## The density of states near the Fermi level of films that contain niobium: looking for a match

Calculations with r2SCAN in VASP are used to identify which of 8 films that contain niobium reaches a density of states near the Fermi level of 0.434 states/eV per atom, within 0.020 states/eV per atom. The candidates are treated one at a time. Each candidate's mean nearest-neighbour distance is known from earlier work of this kind and is shown in the following table.

\begin{tabular}{lrrr}
\hline
candidate & crystal structure & film & mean nearest-neighbour distance (Å) \\
\hline
NbSiC2(11-20) & R3m & 8.0 Å & 1.9020 \\
NbAlRu2(110) & Heusler & 4.3 Å & 2.5269 \\
TaNbC2(11-20) & P-6m2 & 3.7 Å & 2.0533 \\
NbSi3C4(11-20) & R3m & 7.8 Å & 1.8597 \\
TiNbCu2(110) & P4mm & 8.8 Å & 2.5625 \\
TiNbC2(11-20) & R-3m & 4.6 Å & 2.1461 \\
NbW3(010) & Cmmm & 6.8 Å & 2.7265 \\
TaNbP2(010) & Pmm2 & 5.0 Å & 2.4446 \\
\hline
\end{tabular}

Among films that contain niobium, previous calculations indicate that a larger mean nearest-neighbour distance usually goes with a higher density of states near the Fermi level. This trend informs which candidate to examine next.

Calculated first, NbAlRu2(110) has a density of states near the Fermi level of 0.746 states/eV per atom. The result exceeds the target, and the search turns to a smaller mean nearest-neighbour distance. The choice is TiNbC2(11-20), at 2.1461 Å, which yields 0.523 states/eV per atom. A linear estimate from the last two results gives a mean nearest-neighbour distance of about 1.9941 Å. TaNbC2(11-20) is nearest among those left. Its mean nearest-neighbour distance is 2.0533 Å, and it gives 0.260 states/eV per atom. The results gathered so far, read alongside the guiding rule, place the mean nearest-neighbour distance of the sought crystal somewhere between 2.0533 Å and 2.1461 Å. No untested candidate sits within those bounds, and so the search ends here. The closest value came from TiNbC2(11-20), with 0.523 states/eV per atom.